### Dependence of the mean nearest-neighbour distance of SiGe2C (P3m1) on thickness of a film with (11-20) faces

The thickness of a film with (11-20) faces at which SiGe2C (P3m1) has a mean nearest-neighbour distance of 2.068 Å (tolerance 0.005 Å) is determined from a series of PET-MAD-S 1.6 calculations with UPET. Calculations are available only at 3.6, 5.4, 7.2 and 9 Å.

The search begins at 5.4 Å with a result of 2.046 Å. Below target, direction unknown. A second run at 7.2 Å gives 2.049 Å. Since the change was in the right sense but too small, 9 Å is tried next, giving 2.068 Å. This is within the tolerance of the target, and the search ends.

Complete list of runs, in order of execution:

| thickness (Å) | mean nearest-neighbour distance (Å) |
|---|---|
| 5.4 | 2.046 |
| 7.2 | 2.049 |
| 9 | 2.068 |